AlNi2Bi (Pmn2_1): setting the lattice parameter c with the share of Bi replaced by Sb

The question here is at which share of Bi replaced by Sb the lattice parameter c of AlNi2Bi (Pmn2_1) reaches 5.091 Å, within 0.010 Å. We answer it with LDA calculations in VASP. The available settings are limited to 0, 25, 50, 75 and 100 %.

The first run, at 25 %, gives 5.150 Å. Since the value is too high and one run shows no direction, we add a run at 50 %. It comes out at 5.183 Å.

The last step went the wrong way, so we try 0 %, on the other side. It gives 5.088 Å. This lies within the tolerance around the target of 5.091 Å, and the search stops after three runs. If we interpolate between the runs, the value would be exactly 5.091 Å at roughly 1.2 %.